From 13 crystals that contain arsenic, a crystal with a band gap of 0.32 eV, within 0.07 eV, was sought. Each candidate was calculated individually with HSE06 in VASP. Prior to these calculations, the structures were relaxed with r2SCAN.

For all candidates, the mean atomic mass had been determined previously. The values are listed below.

| candidate | mean atomic mass (u) |
|---|---|
| Zn2SnPbAs4 (Ama2) | 95 |
| Ga2In4As3P3 (P3m1) | 76 |
| GaIn5Sb3As3 (Cm) | 103 |
| Ga2InSbAsP (Pmn2_1) | 80 |
| Hf3As4 (C2/m) | 119 |
| Ta2AsP (Cm) | 117 |
| B6AsP5 (Cm) | 25 |
| CdSiSbAs (I2_12_12_1) | 84 |
| Al2AsP (Pmn2_1) | 40 |
| GaIn5As6 (P3m1) | 91 |
| MgSiAs2 (P3m1) | 51 |
| ZnBeSn2As4 (I-42m) | 76 |
| Ga3As2P (I-4m2) | 65 |

For crystals that contain arsenic, previous results indicated that a higher mean atomic mass was mostly accompanied by a smaller band gap. This trend was used to choose the next candidate.

The initial candidate, Ga2In4As3P3, gave a band gap of 0.81 eV. As the last result was too high, the search moved to a higher mean atomic mass and took Zn2SnPbAs4 (95 u), giving 0.00 eV. The straight line through the previous two results reached the target at a mean atomic mass of about 87 u. Among those left, CdSiSbAs was nearest, at 84 u, and its result was 0.81 eV. A linear estimate from the two most recent results put the target near a mean atomic mass of 91 u. The closest remaining candidate was GaIn5As6, with 91 u, which yielded 0.33 eV. This crystal met the requirement, and the search ended after four runs.